### Finding the share of Se replaced by S that gives Sb2TeSe2 (R-3m) a chosen density

We ask at which share of Se replaced by S the density of Sb2TeSe2 (R-3m) reaches 6.058 g/cm³, within 0.040 g/cm³, and answer with r2SCAN+rVV10 calculations in the unnamed code. We treat the settings as a discrete list: 0, 25, 50, 75 and 100 %. A run at any value outside this list is not possible.

The first run, at 75 %, gives 5.424 g/cm³.

That is too low, and one run does not show which way to go, so we try 25 %. It gives 5.837 g/cm³.

The value approaches the target but does not reach it. At 0 %, further along, we get 6.079 g/cm³.

We are now within the tolerance, so no further run is needed. The search takes three runs in total.

An interpolation gives about 2.2 % as the setting for exactly 6.058 g/cm³.